Among 10 crystals of space group R-3c, one is sought whose maximum zone-centre phonon frequency without LO shift is 629.3 cm⁻¹, within 40.0 cm⁻¹. Each candidate is calculated in turn, using PET-MAD-S 1.6 in UPET.

For each candidate, the mean nearest-neighbour distance is already known from earlier calculations. The following table gives these values.

```
candidate  mean nearest-neighbour distance (Å)
Ga2S3                                     2.38
ZnCO3                                     1.45
MgGeO3                                    1.79
Al2O3                                     1.86
In2S3                                     2.56
MgCO3                                     1.45
Au2I3                                     2.91
ScBSe3                                    2.11
Y2O3                                      2.24
In2O3                                     2.13
```

Earlier work on crystals of space group R-3c gives a rule. A larger mean nearest-neighbour distance mostly means a lower maximum zone-centre phonon frequency without LO shift. The search follows this rule.

The first calculation is for ZnCO3. Its maximum zone-centre phonon frequency without LO shift is 1389.5 cm⁻¹. This lies above the target. A crystal with a larger mean nearest-neighbour distance is tried next: Ga2S3, at 2.38 Å. The result is 377.6 cm⁻¹. A straight line through the last two results puts the target at a mean nearest-neighbour distance of about 2.15 Å. Of the candidates left, In2O3 comes nearest, at 2.13 Å. It gives 610.9 cm⁻¹. This crystal fits. Three runs were made in all.